We look among 10 crystals that contain antimony for one with a band gap of 0.4 eV, within 0.1 eV. The band gap is calculated with PBE in Quantum ESPRESSO 7.5, one candidate after another. For each candidate, the formation energy is already known from earlier calculations, and we list it below.

| candidate | formation energy (eV/atom) |
|---|---|
| Li16Sb2N8O (R-3) | −0.59 |
| Ga4SbAs3 (P-43m) | −0.28 |
| Rb3Au3Sb2 (R-3m) | −0.46 |
| LiSbO3 (R-3) | −1.62 |
| Al3InSb2As2 (Cmm2) | −0.25 |
| Al3SbAsP (Imm2) | −0.38 |
| In2SbAs (P4mm) | 0.00 |
| AlInSbP (Pmm2) | −0.21 |
| AlGaInSbAs2 (Pmm2) | −0.25 |
| Al6SbAs2P3 (P3m1) | −0.46 |

The search is guided by a trend seen in earlier results for crystals that contain antimony, namely that those with a higher formation energy mostly have a smaller band gap.

We begin with AlGaInSbAs2, whose band gap comes out at 0.0 eV.

This is too low, so the next candidate should have a lower formation energy. We take Al6SbAs2P3, with a formation energy of −0.46 eV/atom, and obtain 0.4 eV.

The result agrees with the target within the tolerance, so the search ends with this crystal.